**Finding the strain along [100] under uniaxial stress that gives Mo4Te5S3 (Cm) a chosen density**

In this search, the setting that changes is the strain along [100] under uniaxial stress, and the goal is a density of 6.93 g/cm³ for Mo4Te5S3 (Cm), within 0.01 g/cm³. All runs use rev-vdW-DF2 in Quantum ESPRESSO 7.5. The calculations can only be carried out at a fixed set of settings, namely -2.25, -1.5, -0.75 and 0 %.

We begin at 0 %, which gives 6.84 g/cm³. The value so far is too low. Since stretching a crystal usually lowers its density, the next setting to try is -1.5 %, on the side this points to. It gives 6.93 g/cm³. With this, the target of 6.93 g/cm³ is met within the tolerance, and no further runs are needed.